Selecting from crystals that contain tin by volume per atom

The task is to find, among 12 crystals that contain tin, a crystal with a volume per atom of 9.259 Å³ within 0.400 Å³. We use SevenNet-l3i5 in SevenNet 0.13.0 and treat the candidates one by one. The table below gives the known mean atomic mass of each candidate.

| candidate | structure | mean atomic mass (u) |
|---|---|---|
| BaSc2SnO6 | R32 | 44 |
| Si11Sn | Cm | 36 |
| HfSnSO3 | Cm | 63 |
| MgSn2TeO6 | Fm-3m | 49 |
| LiAg2Sn | Heusler | 85 |
| Si3SnO8 | Imm2 | 28 |
| CuAuPtSn | F-43m | 144 |
| Ta6SnSb | Pm-3 | 166 |
| Si2GeSnO8 | P2/m | 31 |
| Si4GeSnN8 | P1 | 30 |
| BaSrTiSnO6 | Pmm2 | 49 |
| Ag4Au4Sn | Imm2 | 149 |

Among crystals that contain tin, a higher mean atomic mass mostly goes with a larger volume per atom, as earlier results show. The search uses this relation to choose its candidates.

1. We begin with HfSnSO3, which gives 14.819 Å³.
2. This result is too high, so we turn to a crystal with a lower mean atomic mass: Si3SnO8, whose mean atomic mass is 28 u. It gives 9.120 Å³.

The result meets the target of 9.259 Å³, so this crystal is the one sought.